Which of the crystals of space group P-3m1 had the band gap we wanted

We had 8 crystals of space group P-3m1 and wanted one with a band gap of 1.854 eV, give or take 0.080 eV. Each candidate took its own PBE0 calculation in PySCF, one after the other. The geometries came from an earlier relaxation with PBE. We already had the mean atomic mass for each candidate, as the table below shows.

| candidate | mean atomic mass (u) |
|---|---|
| ScGaCu2O4 | 38 |
| K3BrCl2 | 45 |
| CaCd2As2 | 83 |
| Ge2PbS3 | 75 |
| AlGaCu2O4 | 36 |
| GaInCu2O4 | 47 |
| BaCd2P2 | 85 |
| GeSn2Te2Se | 107 |

Earlier results for crystals of space group P-3m1 showed that those with a higher mean atomic mass mostly had a smaller band gap. We used that to guide the choice. Our first calculation was for GeSn2Te2Se and gave a band gap of 0.886 eV. To bring the value up, the next pick had a lower mean atomic mass. It was BaCd2P2, whose mean atomic mass was 85 u, and the result was 1.908 eV. So this crystal was the one, and the search ended.